Among 13 crystals that contain antimony, we look for one with a band gap of 0.453 eV, within 0.050 eV. The band gap is calculated for one candidate at a time with PBE+D3(BJ) in VASP 6.6.1. Here is the formation energy for each candidate, as found in earlier calculations.

| candidate | structure | formation energy (eV/atom) |
|---|---|---|
| SiPbSb2 | R3m | 0.30 |
| BiSb3TeSe4S | Cm | −0.25 |
| V2SbAsS6 | Cm | −0.48 |
| In2SbP | P4mm | 0.10 |
| FeSbS4 | Cm | −0.25 |
| Sb2SeSI2 | P2_1/m | −0.51 |
| Al3SbAsP | P3m1 | −0.30 |
| BiSbAs2Cl2 | P-6m2 | 0.04 |
| CaSbSe3 | R-3 | −0.76 |
| Sb2IBrO2 | P4mm | −1.13 |
| Cd2SbPS6 | Cm | −0.37 |
| Al2SbPO8 | P222 | −1.94 |
| Bi4Sb4Te5SeS6 | Pm | −0.25 |

Earlier results for crystals that contain antimony show that those with a higher formation energy mostly have a smaller band gap. This trend guides the choice among the candidates. We start with FeSbS4. Its band gap is 0.000 eV. This is too low, so the next candidate should have a lower formation energy: Sb2SeSI2, with −0.51 eV/atom. It gives 1.357 eV. A straight line through the last two results puts the target at a formation energy of about −0.34 eV/atom. Of the candidates left, Cd2SbPS6 comes nearest (−0.37 eV/atom), and it gives 1.296 eV. The result is above the target. Turning to a crystal with a higher formation energy, we pick Al3SbAsP (−0.30 eV/atom) and get 0.475 eV. The value now falls within the accepted range around the target, so this is the crystal the search was after.